### Reaching a target uniaxial stress in AgBiPCl (Pmn2_1) by varying the strain along [100] under uniaxial stress

The question: at which strain along [100] under uniaxial stress does the uniaxial stress of AgBiPCl (Pmn2_1) reach 0.668 GPa, within 0.080 GPa? Calculations with PBE+D3(BJ) in the unnamed code answer it. Only the settings -1.5, -0.75, +0.75 and +1.5 % are open to us.

We begin at -0.75 %. The result is -0.420 GPa. At this point the value is too low. A known fact helps here: more stretching needs more tensile stress. It points the search toward +1.5 %. The value for +1.5 % is 0.825 GPa. Between -0.75 % and +1.5 % the value crosses the target. So we choose +0.75 % next, which gives 0.421 GPa. The target of 0.668 GPa is bracketed by +0.75 % and +1.5 %. There is no setting between these two. Neither result is within the tolerance. We report +1.5 % as closest, with 0.825 GPa. A straight line between the two results hits the target at roughly +1.21 %.